Among 15 crystals that contain tellurium, one with a density of 6.63 g/cm³, within 0.10 g/cm³, is sought. Candidates are calculated one at a time with PET-OMat-S in UPET.

Already available for each candidate is its mean atomic mass, as follows.

| candidate | structure | mean atomic mass (u) |
|---|---|---|
| CdPb2Te2Se | P-3m1 | 143.50 |
| CrTe | NiAs type | 89.80 |
| MgZn3Cd4Te5Se3 | Pm | 96.56 |
| CdSnTe3 | R3m | 122.78 |
| NaLiBi2Te4 | I-4m2 | 119.79 |
| Ge3TeSeS | Imm2 | 76.09 |
| MgHgPb3Te5 | R3m | 148.45 |
| TeO3 | R-3c | 43.90 |
| Cd12Te2Se9S | Cm | 97.79 |
| PdPtTe4 | P-3m1 | 135.32 |
| Zn6Te5S | Cm | 88.53 |
| Ga2SnTe | I-42d | 96.44 |
| Mg3Zn3Cd2Te8 | Cmm2 | 94.67 |
| Na6TeC | R-3m | 34.69 |
| CdHgTeSe | R3m | 129.89 |

Earlier results for crystals that contain tellurium show that those with a higher mean atomic mass mostly have a higher density, and this guides the choice.

First up is CdPb2Te2Se, with a result of 7.61 g/cm³. That lies above the target. Choosing a lower mean atomic mass leads to CdSnTe3, at 122.78 u, which gives 6.62 g/cm³. This crystal meets the target within the tolerance, which ends the search.